For BaPb3 (R-3m), we search for the biaxial strain in the (0001) plane that gives a strain normal to the plane of 1.00 %, within 0.10 %. Each run uses r2SCAN in VASP. Only -1.6, -0.8, +0.8 and +1.6 % are available as settings for the runs.

Our first run uses −0.8 % and returns 0.48 %. The current value is too low. Physics tells us that a crystal that is stretched in a plane usually gets thinner across it. On that basis we pick −1.6 % next and get 1.01 %.

This lies within the tolerance, so the search stops here after two runs. Interpolating between the runs, exactly 1.00 % lies at about −1.585 %.